## In4TeSeS2 (P3m1) with the share of In replaced by Ga varied to match a required lattice parameter a

For In4TeSeS2 (P3m1), the question was which share of In replaced by Ga would bring the lattice parameter a to 3.8405 Å, within 0.0040 Å. Runs with r2SCAN+D3(BJ)-ATM in the unnamed plane-wave code were made to settle it. The available settings were 0, 37.5, 62.5, 75 and 100 %, and no calculations were made between or beyond them.

A first run was made at 62.5 %. It gave 3.8506 Å. Too high, but one run alone did not reveal which way to move. A run at 100 % followed and gave 3.7597 Å. Since the results at 62.5 % and 100 % bracketed the target, we tried 75 %, which lies between them, and obtained 3.8299 Å. The settings 62.5 % and 75 % were neighbours, and the target of 3.8405 Å lay between their results. Neither result fell within the tolerance, so the search ended without a match. The closer of the two was 62.5 %, with 3.8506 Å. A straight line between the two results reached the target at about 69 %.